### Picking from crystals that contain silicon by effective hole mass

Target effective hole mass: 2.3 mₑ, within 0.1 mₑ. Candidates: 11 crystals that contain silicon. Calculated one by one, AM05, VASP 6.6.1. Relaxation was done separately, with PBEsol.

Each candidate already has a calculated band gap. The values are below.

| candidate | structure | band gap (eV) |
|---|---|---|
| Si4SnC5 | I-4 | 1.53 |
| Si4Ge3SnC8 | R3m | 1.21 |
| ZrHfSiSnO8 | Pmmm | 1.70 |
| Si4GeSn3C8 | R3m | 0.87 |
| HfSiSn2O8 | P3m1 | 2.89 |
| TiSiO4 | I4_1md | 1.53 |
| ScInSi2O7 | C2/m | 3.66 |
| ScInSi2O7 | C2/c | 3.65 |
| LuScSi2O7 | C2 | 4.79 |
| SiGe2SnO8 | P-1 | 1.87 |
| MgZnSi2N4 | Pc | 3.58 |

We pick using a trend seen before in crystals that contain silicon. Those with a larger band gap mostly have a larger effective hole mass. The trend is not assumed beyond crystals that contain silicon.

First candidate: HfSiSn2O8. Effective hole mass: 3.2 mₑ.

The value is too high. With a smaller band gap of 1.70 eV, ZrHfSiSnO8 is next and gives 2.3 mₑ.

This is the one. We stop here.